**Exercise: screening crystals of space group P3m1 that contain nitrogen for a chosen effective hole mass**

Using PBE in VASP 6.6.1, I calculate the effective hole mass of 14 crystals of space group P3m1 that contain nitrogen one by one until one comes to 0.52 mₑ, within 0.03 mₑ.

Here is the band gap of each candidate, as known from previous calculations.

```
candidate   band gap (eV)
Al2InB3N6             0.7
ScAl2Ga3N6            2.4
ScAlB2N4              1.9
Al7GaN8               3.4
Al3InN4               1.3
YAl7N8                2.6
ScAl3Ga2N6            2.7
Al2In3BN6             0.5
ScGaIn2N4             0.8
Al4GaBN6              3.4
InB2PN2               0.3
Al3BN4                4.2
Al2B2PN3              1.0
AlB3N4                3.6
```

In earlier results for crystals of space group P3m1 that contain nitrogen, the band gap and the effective hole mass mostly rise together: a larger band gap usually means a larger effective hole mass. I let this guide the search.

I begin the search with Al2InB3N6 and obtain 0.95 mₑ.

This is too high, so I take a crystal with a smaller band gap next: InB2PN2, whose band gap is 0.3 eV. It gives 0.29 mₑ.

From a linear estimate through the last two results, I expect the target near a band gap of 0.4 eV. The closest remaining candidate is Al2In3BN6, at 0.5 eV. It yields 0.34 mₑ.

After three runs, I have not found the crystal I am looking for. The results so far and the rule that guided the search put its band gap between 0.5 eV and 0.7 eV, but none of the candidates I have not yet tried falls in that range. The closest result was for Al2In3BN6, at 0.34 mₑ.